This search looks for the biaxial strain in the (001) plane that gives SiO2 (C222_1) a density of 2.082 g/cm³ ± 0.009 g/cm³. The runs are made with PET-OMAD-S in UPET 0.3.1. Results can be obtained at -2, -1, 0, +1 and +2 % only.

A first calculation at 0 % yields 2.168 g/cm³. So far the value is too high. It is known that stretching a crystal usually lowers its density. This points to +1 % as the next setting. The result is 2.125 g/cm³. Joined by a straight line, the last two runs reach the target at about +2.0 %. So the next run is at +2 %, the nearest setting available. It gives 2.081 g/cm³. This lies within the tolerance. The search ends after three runs.